Searching films that contain yttrium for a given ionisation energy

Task: among 17 films that contain yttrium, identify one whose ionisation energy is 5.1 eV to within 0.2 eV. The ionisation energy is obtained with HSE06@PBE calculations in GPAW 26.7.0, one crystal at a time. The geometries used here come from relaxations with PBE.

Earlier calculations give the band gap of each candidate, listed below.

| candidate | crystal structure | film | band gap (eV) |
|---|---|---|---|
| YN(001) | rock salt | 9.8 Å | 1.4 |
| YAl6In2N9(11-20) | – | 10 Å, Y at the surface | 2.5 |
| LuYO3(11-20) | P3m1 | 7.2 Å | 4.3 |
| Y2HfO5(001) | Cmcm | 16.3 Å | 4.5 |
| RbKY2F8(11-20) | – | 8 Å, Rb at the surface | 8.4 |
| YZnAsO(100) | P4/nmm | 7.9 Å | 1.6 |
| NaYO2(11-20) | R-3m | 6.8 Å | 4.0 |
| Y2Si2O7(110) | C2/m | 16.3 Å | 5.9 |
| Y2Si2SO6(110) | – | 11 Å, S at the surface | 5.4 |
| YBiO3(11-20) | P3m1 | 5.6 Å | 3.5 |
| YAlO3(11-20) | – | 11 Å, O at the surface | 5.6 |
| LaLu2YO6(11-20) | – | 8 Å, Y at the surface | 4.2 |
| YInN2(11-20) | R-3m | 6.9 Å | 1.1 |
| YNbO4(110) | C2/c | 4.8 Å | 5.8 |
| Y2Se2S(11-20) | P-6m2 | 8.8 Å | 1.8 |
| Y2Al2SeO5(11-20) | – | 11 Å, Se at the surface | 3.9 |
| KYF4(11-20) | – | 8 Å, K at the surface | 8.4 |

In earlier results for films that contain yttrium, the band gap and ionisation energy mostly rise together, a larger band gap going with a higher ionisation energy. This shapes the choice.

The first candidate is YAlO3(11-20). Its ionisation energy comes out at 7.7 eV.

Above target, so the next candidate has a smaller band gap. This is YAl6In2N9(11-20), at 2.5 eV, giving 4.8 eV.

The linear estimate for the band gap is about 2.8 eV. The nearest candidate left is YBiO3(11-20) (3.5 eV), giving 5.1 eV.

YBiO3(11-20) meets the target with 5.1 eV, after three runs.